The biaxial strain in the (001) plane is sought at which the volume per atom of Si3GeO8 (C2) reaches 14.494 Å³, within 0.040 Å³. This is answered by calculations with rigid-ion Morse in LAMMPS 22 Jul 2025. Available settings: -2.25, -1.5, -0.75 and 0 %. No other settings can be run.

The first run is made at -1.5 %. It gives 13.958 Å³. The present value is too low. The side to search is set by a known relation: stretching a crystal usually gives it more volume. Accordingly 0 % is used. It yields 14.488 Å³. This is within the tolerance, and the search ends.